**Finding the biaxial strain in the (001) plane that gives ZnCdTeSe (Pmm2) a chosen minimum direct gap**

Which biaxial strain in the (001) plane gives ZnCdTeSe (Pmm2) a minimum direct gap of 0.760 eV, within 0.004 eV? Runs with PBE in Quantum ESPRESSO 7.5 settle it. Before these calculations, each structure was relaxed with LDA. The available settings are -2, -1, 0, +1 and +2 %, and no others can be run.

At -1 % the result is 0.703 eV. This falls short of the target. To find the direction, a second run is made at -2 %. The result is 0.674 eV.

A straight line through the two latest runs points to about +1.0 %. The run at +1 %, closest to it, gives 0.749 eV. The direction holds, so the next run continues to +2 %. It gives 0.767 eV. Between +1 % and +2 % the result crosses 0.760 eV, yet neither setting lands within the tolerance. No setting in between is available. The nearest result is 0.767 eV, from +2 %. Interpolating linearly gives about +1.6 %.